We look for the biaxial strain in the (001) plane at which AlP2N3 (C2/m) has a volume per atom of 12.20 Å³. A deviation of up to 0.01 Å³ is accepted. The calculations use rev-vdW-DF2 in VASP 6.6.1. Calculations are available only at -1, -0.5, 0, +0.5 and +1 %.

At -0.5 %, the first run gives 12.13 Å³. The current value is too low. From physics, stretching a crystal usually gives it more volume. The search therefore moves to +0.5 %. This run gives 12.26 Å³.

Drawing a straight line through the last two results gives about +0.04 % for the target. The nearest setting available is 0 %. It yields 12.20 Å³. The result falls inside the tolerance. The search is complete.